Which of 11 crystals of space group Cm has a band gap of 0.7 eV, within 0.1 eV? To answer this, the band gap is computed for each candidate in turn, with AM05 in Quantum ESPRESSO 7.5. These calculations used structures relaxed in advance with PBEsol. For each candidate, the mean atomic mass is known in advance. The values are:

```
candidate   mean atomic mass (u)
GaInAsP                     72.6
Zn3HgTe2S2                  89.5
Mg2SiGeO6                   24.5
GaIn2Sb3N6                  62.4
YSc2Al3N6                   28.7
In4AsP3                     78.4
Si8Ge5C3                    39.0
Ge4SnTe4Se                  99.9
In3AsP2                     80.2
YScGaN3                     40.9
AlGa5N6                     38.3
```

The choice was guided by a trend found in earlier results for crystals of space group Cm: where the mean atomic mass is higher, the band gap is mostly smaller.

The search begins with GaInAsP, which gives 0.3 eV. Since the result is too low, GaIn2Sb3N6 is chosen next for its lower mean atomic mass of 62.4 u. Its calculated value is 0.8 eV. As the result lies within the tolerance, the search ended with this crystal.